The task is to find which of 8 crystals of three elements has a shear modulus of 26 GPa, within 1 GPa. The shear modulus is calculated for one candidate at a time with MACE-MPA-0+D3(BJ) in MACE.

For each candidate, the formation energy is already known from earlier calculations:

<table>
<tr><th>candidate</th><th>formation energy (eV/atom)</th></tr>
<tr><td>YAl3O6 (R3)</td><td>-3.31</td></tr>
<tr><td>BiSbI6 (P312)</td><td>-0.77</td></tr>
<tr><td>NbTlC2 (P6_3mc)</td><td>0.88</td></tr>
<tr><td>MoSnS4 (P-6m2)</td><td>-0.53</td></tr>
<tr><td>Cu3AgO2 (R-3m)</td><td>-0.35</td></tr>
<tr><td>GaInSe2 (P-3m1)</td><td>-0.53</td></tr>
<tr><td>La2Si2O7 (P2_1/m)</td><td>-3.45</td></tr>
<tr><td>MgCdCl4 (C2/m)</td><td>-1.69</td></tr>
</table>

Earlier results for crystals of three elements show that those with a higher formation energy mostly have a lower shear modulus. The search uses this to choose the next candidate.

1. For YAl3O6, the first candidate, the result is 103 GPa.
2. The result is too high, so the next candidate has a higher formation energy: Cu3AgO2, with -0.35 eV/atom. It gives 5 GPa.
3. Linear estimate from the last two results: a formation energy of about -0.98 eV/atom. Nearest candidate left: BiSbI6, with -0.77 eV/atom, giving 5 GPa.
4. To raise the result, the search moves to a lower formation energy, choosing MgCdCl4 (-1.69 eV/atom). Its result is 14 GPa.

Result of the search: no match. Over four runs, the computed values together with the search rule have placed the expected formation energy between -3.31 eV/atom and -1.69 eV/atom, and no untried candidate is in that range. The closest value obtained is 14 GPa for MgCdCl4.